This section searches 8 crystals that contain bismuth for one with an effective hole mass of 0.340 mₑ, to within 0.030 mₑ. Candidates are calculated one at a time with LDA in GPAW 26.7.0 with local orbitals. The crystal structures were not relaxed with the method used for the properties but, in a preceding step, with rev-vdW-DF2.

Earlier calculations give the minimum direct gap for each candidate, as shown in the following table.

```
candidate   structure  minimum direct gap (eV)
ScGe2BiS5        P3m1                     0.89
GeBi2Sb2S7      P-3m1                     0.37
Ge2BiSbTe5       P3m1                     0.43
GeBi4Te7        P-3m1                     0.40
AlGe2BiS5        P3m1                     0.71
GeBiSb3S7        P3m1                     0.34
GeBi3SbTe7       P3m1                     0.33
InGe2BiS5        P3m1                     0.68
```

Earlier results suggest a useful rule for crystals that contain bismuth: where the minimum direct gap is larger, the effective hole mass is mostly larger as well. The search followed this rule in choosing candidates.

The search begins with AlGe2BiS5, for which the calculation gives 0.549 mₑ. The value exceeds the target, and the search therefore moves to a smaller minimum direct gap. For InGe2BiS5, with a minimum direct gap of 0.68 eV, the result is 0.824 mₑ. With InGe2BiS5, the result moved in the direction opposite to the one suggested by the minimum direct gap. The rule of thumb is thus only approximate, and the search proceeds. With the result too high, GeBi2Sb2S7 is chosen next for its smaller minimum direct gap of 0.37 eV. It gives 0.344 mₑ. This crystal therefore meets the target of 0.340 mₑ, and no further candidates need to be examined.